At which pressure does PbTiO3 (cubic perovskite) attain a mean nearest-neighbour distance of 2.1380 Å within 0.0010 Å? I address this question with PBE in VASP. I could only run calculations at 0, 2.5, 5 and 7.5 GPa, so the answer is restricted to these settings.

I start at 0 GPa and obtain 2.1488 Å. At this point my result was too high. It is known that pressure usually brings the atoms closer together, so the next setting I chose was 5 GPa, and it yielded 2.1293 Å. Drawing a straight line through the two most recent results, I place the target at about 2.8 GPa. The calculation at 2.5 GPa, the closest setting available, yields 2.1387 Å. This is close enough to 2.1380 Å to meet the tolerance, and I stopped there.